Screening crystals of space group R-3m for a target volume per atom

Which of 15 crystals of space group R-3m has a volume per atom of 29.8 Å³, to within 0.8 Å³? I answer it with r2SCAN in the unnamed code, one candidate after another.

Each candidate's mean atomic mass, already known beforehand, is in the table below.

| candidate | mean atomic mass (u) |
|---|---|
| GaAg3 | 98.3 |
| Na4HgSb2 | 76.6 |
| NaYS2 | 44.0 |
| ZrTaGe2 | 104.4 |
| LiScS2 | 29.0 |
| SiSn | 73.4 |
| TlBiSe2 | 142.8 |
| NaYO2 | 36.0 |
| CaLi2Mn3O8 | 24.8 |
| Ag4Te3 | 116.3 |
| CaHfN2 | 61.6 |
| CdAg2 | 109.4 |
| Sb3Te2 | 124.1 |
| K4ZnP2 | 40.5 |
| Ti2AlN | 34.2 |

I let earlier results for crystals of space group R-3m guide the choice. In those, the volume per atom is mostly larger where the mean atomic mass is higher. The first candidate is Ag4Te3, with a volume per atom of 24.7 Å³. That is too low, so I take a crystal with a higher mean atomic mass next: TlBiSe2, whose mean atomic mass is 142.8 u. It gives 30.2 Å³. This lies within the tolerance, so the search ends with this crystal after two runs.